Target: a maximum zone-centre phonon frequency without LO shift of 308.59 cm⁻¹ ± 3.00 cm⁻¹ for Cr2Tl (I4/mmm). Setting varied: biaxial strain in the (001) plane. Method: PBEsol in the unnamed code. Runs are available only at -3, -1.5, 0, +1.5 and +3 %.

Run 1 at 0 %: 333.82 cm⁻¹.

Too high, but one run gives no direction. A second run at +3 % yields 308.92 cm⁻¹.

The result matches the target of 308.59 cm⁻¹ within the tolerance, so the search stops after two runs.